Using PBE in ABINIT, I calculated the density for one candidate at a time, to find which of 13 crystals that contain sulfur reaches 1.580 g/cm³ within 0.200 g/cm³.

The known values of mean atomic mass for the candidates are these:

| candidate | mean atomic mass (u) |
|---|---|
| Li2ScSbS4 (C2/m) | 38.6 |
| Al5AgS8 (F-43m) | 35.7 |
| In2TlSbS4 (I-42m) | 85.5 |
| NaLiS (half-Heusler) | 20.7 |
| GeSnSeS (P4/mmm) | 75.6 |
| CdHgTeS (R3m) | 118.2 |
| Li4GeS2O2 (Cmcm) | 21.8 |
| Ca4TeS3 (Pm-3m) | 48.0 |
| CsAlSO (Imma) | 52.0 |
| Zn3Te2S (I-4m2) | 80.6 |
| Hg4Se3S (P-43m) | 133.9 |
| CuAsS2 (P3m1) | 50.6 |
| LiHS (Ama2) | 13.3 |

Earlier results for crystals that contain sulfur show that those with a higher mean atomic mass mostly have a higher density. I used this to guide the choice of candidates.

The first calculation, for Al5AgS8, gave 3.139 g/cm³.

That is too high, so I took a crystal with a lower mean atomic mass next: LiHS, with a mean atomic mass of 13.3 u. It gave 1.382 g/cm³.

This is the crystal sought. The search took two runs in total.